Question: at which share of Te replaced by Se does the formation energy of GeSn3Te4 (R3m) reach -0.38 eV/atom, within 0.01 eV/atom? We answer this with PBEsol calculations in VASP. The list of possible settings is fixed: 0, 25, 50, 75 and 100 %. Runs at other settings are not possible.

Run 1 is at 75 % and gives -0.33 eV/atom. Too high so far. We do not yet know which way to move, so we test 100 %. This gives -0.38 eV/atom. The result falls within the tolerance. The search is done, with two runs in total.